The goal is a crystal with a volume per atom of 30.8 Å³. A deviation of up to 0.6 Å³ is accepted. There are 8 crystals of three elements to choose from. We calculate them one by one with rVV10 in the unnamed code.

For all candidates, the mean atomic mass is known in advance. It is given below.

| candidate | mean atomic mass (u) |
|---|---|
| Ge2Sb2O5 (P-3m1) | 52.1 |
| MgGe2Br6 (P-3m1) | 72.1 |
| ZrSeS (P1) | 67.4 |
| ScB2N3 (C2/m) | 18.1 |
| In2TeSe (Cm) | 109.1 |
| Zr3WTe8 (P-6m2) | 123.2 |
| AlB2As3 (P3m1) | 45.6 |
| Cd3PbO4 (I4mm) | 76.1 |

Earlier results for crystals of three elements show that those with a higher mean atomic mass mostly have a larger volume per atom. This guides the choice of candidate.

First comes Ge2Sb2O5. Its result is 15.2 Å³. This is too low. So a crystal with a higher mean atomic mass is next: Zr3WTe8, with a mean atomic mass of 123.2 u. It gives 30.4 Å³. This crystal meets the target of 30.8 Å³. No more candidates need testing.